## Searching crystals of space group P2/m for a wanted density

We search 15 crystals of space group P2/m for a density of 6.4 g/cm³, allowing 0.2 g/cm³ either way. One candidate at a time, the density is calculated with PBE in the unnamed code.

The table below lists the mean atomic mass of each candidate, which is already known.

```
candidate	mean atomic mass (u)
Mg3ZnO4	25
Cr2WMoN4	55
Mg3CdO4	31
Mg3HgO4	42
SrEuO2	68
NaLiSn4As4	80
Mn3FeSb4	88
TaNbC	95
MgZn2O3	34
Co2Cu	60
TiNi2MoSi4	47
GeSn3O8	46
SrCu2N2	49
HfTi2N3	53
AlAgSb4O12	45
```

Earlier results show that, for crystals of space group P2/m, the density is mostly higher where the mean atomic mass is higher. This is the rule we use to pick candidates.

1. The search opens with Cr2WMoN4, whose calculated density is 9.9 g/cm³.
2. Too high. The next candidate should have a lower mean atomic mass, so we pick Mg3ZnO4, with 25 u, and get 4.3 g/cm³.
3. A straight line through the last two results puts the target at a mean atomic mass of about 36 u. Of the candidates left, MgZn2O3 comes nearest (34 u), and it gives 5.6 g/cm³.
4. From a straight line through the previous two results, the target should sit at a mean atomic mass near 40 u. The best match left is Mg3HgO4, whose mean atomic mass is 42 u, and it gives 6.3 g/cm³.

So this crystal is the one we were searching for, and we can stop here.